The band gap of ZrHf3O8 (Pmm2) is to reach 4.29 eV, within 0.01 eV, by a suitable choice of strain along [001] under uniaxial stress. Calculations with PBEsol in SIESTA 5.4.2 find it. The geometries come from an earlier relaxation with another method, LDA. The available settings are limited to -1, -0.5, 0, +0.5 and +1 %.

We begin at 0 % and obtain 4.32 eV. One run above the target fixes no direction, so a second is made at -1 %, giving 4.25 eV. The last two runs, joined by a straight line, meet the target at about -0.43 %. At -0.5 %, the nearest setting, the result is 4.29 eV. The result meets the target 4.29 eV within the tolerance, so no further run is needed.